Objective: find the biaxial strain in the (001) plane at which the mean nearest-neighbour distance of LaH2 (fluorite) reaches 2.460 Å, within 0.001 Å. Method: PBE calculations in SIESTA. Only the settings -1, -0.5, 0, +0.5 and +1 % can be run.

Starting at 0 %, the calculation gives 2.452 Å. The current value is too low. Since stretching a crystal usually moves its atoms apart, the next run uses +0.5 %. It gives 2.456 Å. A straight line through the last two runs reaches the target at about +1.00 %. The nearest available setting is +1 %, which gives 2.460 Å. The target of 2.460 Å is met within tolerance, and the search stops here.